I looked for a crystal among 11 crystals of space group Cm that contain phosphorus with a formation energy of −0.53 eV/atom, within 0.01 eV/atom, calculating the formation energy for one candidate at a time with PBEsol in VASP. The volume per atom of each candidate is known from earlier calculations and is listed below.

\begin{tabular}{lr}
\hline
candidate & volume per atom (Å³) \\
\hline
AlGa2InSb2AsP & 26.23 \\
Al2GaIn2P5 & 22.21 \\
Ga5AsP4 & 20.56 \\
AlGa5P5N & 18.29 \\
AlGa4As3P2 & 21.66 \\
Al3GaP4 & 20.38 \\
Al2GaInSb2AsP & 26.39 \\
Al4Sb3P & 26.86 \\
Al2Ga4SbAs3P2 & 22.79 \\
In3AsPN & 22.59 \\
Al2In3SbP4 & 24.92 \\
\hline
\end{tabular}

Among crystals of space group Cm that contain phosphorus, a larger volume per atom has mostly gone with a higher formation energy in earlier results, and I chose candidates accordingly. For the first candidate, AlGa2InSb2AsP, the calculation gives −0.19 eV/atom. To bring the result down, I turned to Al3GaP4, which has a smaller volume per atom of 20.38 Å³. Its result is −0.53 eV/atom. That is within the tolerance of the target, and I stopped the search at this crystal.